**TaW4Mo3 (Cmmm): the strain along [010] under uniaxial stress that gives a wanted mean nearest-neighbour distance**

At which strain along [010] under uniaxial stress does the mean nearest-neighbour distance of TaW4Mo3 (Cmmm) reach 2.704 Å, within 0.001 Å? Calculations with PBEsol in VASP answer this. No setting other than -1, 0, +1 and +2 % can be run.

First result: 2.718 Å, at 0 %.

Since the value is too high and one run leaves the direction open, we test +2 % and get 2.704 Å. At +2 %, 2.704 Å meets the target of 2.704 Å, after two runs.